# Finding a target degree of spin polarisation near the Fermi level among crystals that contain cobalt

Which of these 11 crystals that contain cobalt reaches a degree of spin polarisation near the Fermi level of 65.21 % within 2.00 %? Running them in turn with BLYP in SIESTA.

Mean atomic mass for all candidates, known beforehand:

| candidate | mean atomic mass (u) |
|---|---|
| CoRu (NiAs type) | 80 |
| Co3Cu (C2/m) | 60 |
| CoAgO2 (P4/mmm) | 50 |
| Mn2CoSnO6 (R3) | 38 |
| AlCo3 (Immm) | 51 |
| Co3Pd (C2/m) | 71 |
| CoNi (NiAs type) | 59 |
| CoRu (CsCl type) | 80 |
| CoRu3 (Pmm2) | 91 |
| TiCo (CsCl type) | 53 |
| CoCu (NiAs type) | 61 |

Among crystals that contain cobalt, earlier results link a higher mean atomic mass to a lower degree of spin polarisation near the Fermi level in most cases. The choice follows this.

Began with CoNi, which gives 72.81 %. Too high. Next comes CoCu, whose mean atomic mass is higher at 61 u. Its result is 65.94 %. So this crystal meets the target of 65.21 %. Search finished after two runs.